Here we search for the pressure that brings the change in volume per atom of GaGe2SbTe5 (P3m1) to -4.842 % within 0.200 %, using LDA in SIESTA. The available settings are 1, 2, 3 and 4 GPa, and no others can be used for a run.

We begin with 1 GPa, which gives -1.810 %. The first run used a setting at one end of the range, and its value came out too high. That leaves only settings on one side, so the next run uses 2 GPa, which gives -3.409 %.

A straight line through the last two runs reaches the target at about 2.9 GPa. The nearest setting available is 3 GPa, and it gives -4.907 %. This matches the target of -4.842 % within the tolerance, so the search stops after three runs.